For Ga2O3 (C2/m), I need the pressure that brings the band gap to 4.46 eV, within 0.02 eV. The runs use PBE0@PBE in GPAW. Before computing the values, I relaxed the structures with PBE. The available settings are 0, 1.5, 3 and 6 GPa, and nothing in between.

First run, at 0 GPa: 4.38 eV. Since the first run sat at an extreme setting and gave too low a value, only one direction is left to search. The next run used 3 GPa. It gave 4.54 eV. A linear estimate gives about 1.5 GPa. I take 1.5 GPa, the nearest setting, and get 4.46 eV. That is within the tolerance, so I stop here.

I collect all runs in the table below, earliest first.

| pressure (GPa) | band gap (eV) |
|---|---|
| 0 | 4.38 |
| 3 | 4.54 |
| 1.5 | 4.46 |